Which of 12 crystals that contain calcium has an effective hole mass of 2.352 mₑ, within 0.200 mₑ? The effective hole mass is calculated for one candidate at a time, with r2SCAN in GPAW. The geometries used here were relaxed with another method, PBEsol.

Each candidate has a known band gap from earlier calculations. See the table.

\begin{tabular}{lrr}
\hline
candidate & structure & band gap (eV) \\
\hline
CaY2Se4 & spinel & 2.549 \\
CaZnC2O6 & R-3 & 4.766 \\
Ca4Te3Se & Pm-3m & 1.977 \\
CaCl2 & Pnnm & 6.049 \\
CaTa2O6 & P4\_2/mnm & 3.148 \\
CaBr2 & Pnnm & 5.163 \\
CaI2 & Pnnm & 3.898 \\
BaCaTi2O6 & P4mm & 2.228 \\
CaCrO4 & I4\_1/amd & 2.530 \\
CaGaInTe4 & I-4 & 0.983 \\
CaCdC2O6 & R-3 & 4.283 \\
CaF2 & Pnnm & 7.623 \\
\hline
\end{tabular}

Among crystals that contain calcium, earlier results link band gap and effective hole mass. A larger band gap mostly means a larger effective hole mass. We pick candidates on that basis. First candidate: CaY2Se4. Result: 0.739 mₑ. The result is below the target. We pick a crystal with a larger band gap. This is CaZnC2O6, at 4.766 eV. It gives 2.262 mₑ. This crystal fits. The search stops here.